At which biaxial strain in its plane does the film height of PtSeS (single layer) reach 2.68 Å, within 0.01 Å? This section answers the question with GFN1-xTB calculations in tblite 0.8.0. Calculations are available only at 0, +1.2, +2.4 and +4.8 %.

At 0 %, the starting point, the value is 2.79 Å.

A value that is too high at the extreme setting of the range leaves only one direction open. The search continued with +1.2 % and obtained 2.73 Å.

A linear estimate from the last two runs places the target near +2.2 %. The closest setting that can be used is +2.4 %, and it yields 2.67 Å.

The search ends at +2.4 % with a value of 2.67 Å, which lies within the tolerance.